The task is to identify, from 11 crystals of space group I4/mmm, a crystal whose elastic constant C11 equals 151.51 GPa within 7.00 GPa. I proceed candidate by candidate, calculating the elastic constant C11 with MACE-MPA-0 in MACE.

From earlier calculations, the volume per atom of each candidate is already known. I list these values in the following table.

| candidate | volume per atom (Å³) |
|---|---|
| Co3Ag | 12.7 |
| YIn2BN4 | 12.6 |
| Gd2AsO2 | 18.9 |
| Sr3Ru2Br2O5 | 17.7 |
| MnCo5Ni2 | 11.1 |
| TiNbSi4 | 16.5 |
| Li2Ta2PbO7 | 12.5 |
| K2Na2Br2O | 28.7 |
| MoSn2 | 19.6 |
| Ba4TaNbAl2O12 | 13.4 |
| BaBe2As2 | 20.4 |

In earlier results for crystals of space group I4/mmm, the volume per atom and the elastic constant C11 have mostly moved in opposite directions, a larger volume per atom going with a lower elastic constant C11. I follow this trend in picking the next candidate.

A first calculation, for BaBe2As2, gives 135.02 GPa. Since the value falls short of the target, the next candidate should have a smaller volume per atom. I chose MoSn2 (19.6 Å³) and obtained 130.96 GPa. Against the tendency I had assumed, MoSn2 moves the value away from the target. This shows that the volume per atom does not determine everything. The search continues. As the value is too low, I went on to Gd2AsO2, whose volume per atom of 18.9 Å³ is smaller. The calculation gives 146.77 GPa. This crystal is the one sought, and three runs were enough to find it.